# Adjusting biaxial strain in the (001) plane to reach a target mean nearest-neighbour distance for SnP (I4mm)

To identify the biaxial strain in the (001) plane giving a mean nearest-neighbour distance of 2.637 Å (tolerance 0.001 Å) for SnP (I4mm), we performed PBE calculations in VASP 6.6.1 at several settings. Runs are available at -3, -2, -1 and 0 % and at no other settings.

A calculation at -1 % gives a value of 2.633 Å. Given that stretching a crystal usually moves its atoms apart, and that the value found so far is too low, the search continues at 0 %. The result there is 2.637 Å. With the target of 2.637 Å now matched within the tolerance, the search ends after two runs.